Which of the 8 crystals that contain arsenic has an effective electron mass within 0.030 mₑ of 0.195 mₑ? I calculated the candidates in turn with mBEEF, using VASP. For each candidate, the band gap from earlier calculations is as follows.

| candidate | band gap (eV) |
|---|---|
| TiRhAs (half-Heusler) | 1.1 |
| InAsF6 (R-3) | 4.0 |
| NaLi2As (Heusler) | 1.8 |
| CdSiAs2 (I-42d) | 1.2 |
| MgZnSi2Sb2As2 (C2) | 0.9 |
| CdSiSbAs (I2_12_12_1) | 0.6 |
| SrCa2As2 (P-3m1) | 2.1 |
| HfRhAs (half-Heusler) | 0.5 |

The choice of the next candidate is guided by earlier results for crystals that contain arsenic, in which a larger band gap mostly coincided with a larger effective electron mass.

The calculation for SrCa2As2, the first candidate, gives 0.771 mₑ. Since the result is above the target, I chose a crystal with a smaller band gap, namely HfRhAs (0.5 eV), which gave 0.175 mₑ. With this result, the crystal sought has been found, after two runs.